### Which strain along [001] under uniaxial stress brings the density of LaAlO3 (cubic perovskite) to its target value

Using PET-OMat-S in UPET, we searched for the strain along [001] under uniaxial stress that brings the density of LaAlO3 (cubic perovskite) to 6.487 g/cm³, with a tolerance of 0.005 g/cm³. Only the settings -3, -2, -1 and 0 % were available for runs, and no values between them have been computed.

The first run, at -3 %, gave 6.503 g/cm³. The value obtained so far was too high, and since stretching a crystal usually lowers its density, the search moved to -1 %, which gave 6.450 g/cm³.

Following a straight line through the previous two results, we expected to meet the target at about -2.4 %. The closest available setting, -2 %, gave 6.477 g/cm³. With the neighbouring settings -3 % and -2 % bracketing the target of 6.487 g/cm³ but neither result within the tolerance, the search concluded without success. Of the two, -2 % came nearest, at 6.477 g/cm³. Linear interpolation between them gives an estimate of about -2.4 %.

The runs discussed in this report are summarised below, arranged in the order in which they were performed.

```
strain (%),density (g/cm³)
-3,6.503
-1,6.450
-2,6.477
```